At which biaxial strain in the (001) plane does the band gap of KMgF3 (cubic perovskite) come to 11.12 eV, within 0.01 eV? This is determined here by calculations with G0W0@PBE, carried out in VASP 6.6.1. The calculations start from structures that had previously been relaxed with PBEsol. Runs can be performed at 0, +0.8, +1.6 and +2.4 %, and at no settings in between.

We start at 0 %, where the calculation yields 11.41 eV.
The opening run sat at one end of the available settings, and the value it produced was too high. The remaining candidates all lie on one side, so +0.8 % comes next. Its result is 11.31 eV.
A straight line through the last two runs reaches the target at about +2.32 %. The nearest available setting is +2.4 %, which gives 11.12 eV.
This meets the target of 11.12 eV within the tolerance, so the search stops after three runs.